## Crystals that contain cobalt screened for a target maximum atomic spin moment

Which of 11 crystals that contain cobalt has a maximum atomic spin moment of 2.223 μB, within 0.090 μB? To answer this, the maximum atomic spin moment is calculated with r2SCAN+rVV10 in the unnamed code for one candidate after another. Structural relaxation was done in advance with PBE, and these calculations start from the relaxed structures. The following table gives the density of states near the Fermi level of the candidates, based on earlier calculations.

\begin{tabular}{lr}
\hline
candidate & DOS within 0.2 eV of the Fermi level (states/eV per atom) \\
\hline
Fe3CoNiPd (Amm2) & 0.86 \\
LuMnCoSi2 (I-4m2) & 0.51 \\
Co3Ge2 (P-6m2) & 0.87 \\
Fe3Co2Ni (P-3m1) & 1.12 \\
Fe4Co3Pt (P4/mmm) & 0.69 \\
Co9Cu (Amm2) & 0.74 \\
ScTaCo2 (P4/mmm) & 0.52 \\
Co9Ag (Amm2) & 0.72 \\
InCoAgSb (Pmn2\_1) & 0.36 \\
Co3PtSi2Ge2 (Amm2) & 0.32 \\
Co3RuSi4 (R3) & 0.41 \\
\hline
\end{tabular}

Among crystals that contain cobalt, a higher density of states near the Fermi level has mostly gone together with a larger maximum atomic spin moment in earlier results, and the search uses this to choose the next candidate.

1. The search begins with ScTaCo2. Its maximum atomic spin moment is 1.404 μB.
2. That is too low. A candidate with a higher density of states near the Fermi level is needed, so Co9Cu (0.74 states/eV per atom) comes next and gives 1.943 μB.
3. From the last two results, a straight line reaches the target at a density of states near the Fermi level of roughly 0.85 states/eV per atom. The remaining candidate closest to this is Fe3CoNiPd, at 0.86 states/eV per atom, and it gives 3.134 μB.

Summary of the search: no match was found. The density of states near the Fermi level of the wanted crystal is expected to lie between 0.74 states/eV per atom and 0.86 states/eV per atom, based on the values obtained so far and the selection rule. The untried candidates all fall outside this range. The closest computed value is 1.943 μB, for Co9Cu.